At which strain along [001] under uniaxial stress does the mean nearest-neighbour distance of MgS (rock salt) reach 2.551 Å, within 0.001 Å? We answer this with calculations using revPBE+D3(BJ) in GPAW 26.7.0. Runs can be done at 0, +1, +2 and +3 %, and at no other setting.

At 0 %, the first run gives 2.558 Å.

The result of the first run, made at the edge of the range of settings, was above the target. This leaves settings on one side only. Of these, +2 % is run next, with the result 2.550 Å.

The result meets the target of 2.551 Å within the tolerance. The search stops here.

Exactly 2.551 Å would lie at about +1.75 %, by interpolation between the runs.